**Finding the biaxial strain in the (001) plane that gives Si2GeO6 (C2) the wanted volume per atom**

This entry tracks the search for the biaxial strain in the (001) plane that brings the volume per atom of Si2GeO6 (C2) to 12.763 Å³, within 0.040 Å³, using PET-MAD-S 1.6 calculations in UPET. Runs exist for -2, -1, 0, +1 and +2 % and for no other settings.

The search begins at +2 %, with a result of 13.410 Å³.

So far the result is too high. We know that stretching a crystal usually gives it more volume, so the search moves to 0 %. That run gives 12.995 Å³.

A straight line through the last two runs reaches the target at about -1.1 %. The nearest available setting is -1 %, which gives 12.784 Å³.

That result is within the tolerance, which ends the search.